How the volume per atom of CdS (wurtzite) responds to uniaxial strain along z

The target is a volume per atom of 25.32 Å³ for CdS (wurtzite), with a tolerance of 0.04 Å³. The setting varied is the uniaxial strain along z. Each run uses PBEsol in the unnamed plane-wave code. Calculations could be carried out at 0, +0.6, +1.2, +1.8, +2.4 and +3 % and at no other settings.

The starting point is 0 %. It gives 24.71 Å³.

The value obtained so far is too low. Since stretching a crystal usually gives it more volume, the search moves to +1.2 %. This run gives 25.00 Å³.

By a linear estimate, the target lies at roughly +2.52 %. The run is made at +2.4 %, the nearest available setting. It returns 25.30 Å³.

This is close enough to the target value of 25.32 Å³. The search therefore ends.